Finding the biaxial strain in the (001) plane that gives GaCuSe2 (I-42d) a set density

The task is to set the biaxial strain in the (001) plane so that the density of GaCuSe2 (I-42d) is 5.764 g/cm³, give or take 0.007 g/cm³. We use LDA calculations in CP2K. The runs are limited to -1.6, -0.8, 0, +0.8 and +1.6 %.

At 0 %, the first run gives 5.728 g/cm³.

The value so far is too low. We know that stretching a crystal usually lowers its density. So the next run used -0.8 %. It gave 5.766 g/cm³.

So the target of 5.764 g/cm³ is met within the tolerance. It took two runs.